Tuning the basal-plane product of resistivity and mean free path of ZrB2 (P6/mmm) through the pressure

The question here is which pressure brings the basal-plane product of resistivity and mean free path of ZrB2 (P6/mmm) to 21.5 ×10⁻¹⁶ Ω m² within 0.1 ×10⁻¹⁶ Ω m², and we address it with r2SCAN in the unnamed code. Because the runs could be performed only at 0, 2.5, 5 and 10 GPa, the search for the wanted value is restricted to these settings.

The search opens with a run at 0 GPa, which gives 22.1 ×10⁻¹⁶ Ω m². With the first run at a limit of the range and its value too high, the search could move in one direction only. It turned next to 2.5 GPa, and the result was 22.0 ×10⁻¹⁶ Ω m².

The direction was right, the distance not yet sufficient, so the next run at 5 GPa gives 21.8 ×10⁻¹⁶ Ω m². A linear estimate from the last two runs points to about 8.8 GPa, so we run at 10 GPa, the closest available setting, and obtain 21.5 ×10⁻¹⁶ Ω m². The result falls within the tolerance, which ends the search after four runs.